The aim is to identify which of 11 crystals that contain palladium has a band gap of 1.150 eV, to within 0.050 eV. The band gap is calculated with HSE06@PBE in GPAW, one candidate at a time. Prior to these calculations, the crystal structures were relaxed with PBEsol.

The mean atomic mass of each candidate is already known and is listed in the following table.

```
candidate,structure,mean atomic mass (u)
PdPtSe2S2,P2_1/c,87.3
K2PdBr4,P4/mmm,72.0
Rb2PdBr4,P4/mmm,85.3
Cs2PdCl6,Fm-3m,65.0
CsRbPdCl6,F-43m,59.7
Rb4PdPtC4,C2/m,69.1
K2PdSe2,Immm,68.5
Cs2PdBr6,Fm-3m,94.6
PdF4,I4_1md,36.5
Rb4PdPtCl8,I4/mmm,66.2
Cs2PdC2,P-3m1,79.3
```

In selecting candidates, use is made of the observation, based on earlier results for crystals that contain palladium, that a higher mean atomic mass is mostly associated with a smaller band gap. The calculation for Cs2PdC2, taken first, gives 2.642 eV. Since the result exceeds the target, the next candidate is chosen with a higher mean atomic mass. This is PdPtSe2S2, with a mean atomic mass of 87.3 u, and its calculation yields 1.121 eV. This crystal is therefore the one that was sought, and the search ends after two runs.